At which pressure does the density of Ba2TiPbO6 (P4/mmm) reach 7.30 g/cm³, within 0.03 g/cm³? Calculations with SevenNet-0 in SevenNet 0.13.0 answer this. At settings other than 0, 2.5, 5, 7.5 and 10 GPa, no runs can be done.

A first calculation at 0 GPa returns 7.04 g/cm³. The value so far is too low. Since pressure raises the density, the next run moves to 2.5 GPa, which gives 7.18 g/cm³. A straight line through the last two runs reaches the target at about 4.6 GPa. The nearest available setting, 5 GPa, gives 7.32 g/cm³. The target of 7.30 g/cm³ is met within the tolerance, and the search is complete after three runs.